We search for the thickness of a film with (001) faces at which the density of states near the Fermi level of TiSi (Pnma) reaches 1.217 states/eV per atom within 0.020 states/eV per atom, computing each run with PBEsol in Quantum ESPRESSO. We restrict the calculations to the settings 5, 7.4, 9.9 and 12.4 Å, since the setup admits no others.

Starting at 12.4 Å, we find 0.778 states/eV per atom. With the first setting at the edge of the range and its value too low, the search has only one direction to go. It proceeds to 7.4 Å, which gives 1.035 states/eV per atom. The last step goes the right way but not far enough, so we continue to 5 Å. It gives 1.222 states/eV per atom. This is close enough to the target of 1.217 states/eV per atom, and the protocol ends after three runs.